## Finding the pressure that gives Ta5NbRu6 (C2/m) a chosen lattice parameter c

This section follows a search for the pressure at which the lattice parameter c of Ta5NbRu6 (C2/m) equals 7.9781 Å within 0.0030 Å, using PBEsol in VASP. It is worth keeping in mind that the runs are limited to a fixed set of settings, namely 0, 2, 4 and 6 GPa.

The search begins at 0 GPa, where the value is 8.0177 Å. As pressure usually shortens the lattice parameters, and the present value is too high, the search moves towards 4 GPa. With this setting we obtain 7.9769 Å. This is within the tolerance of the target, so the search ends here.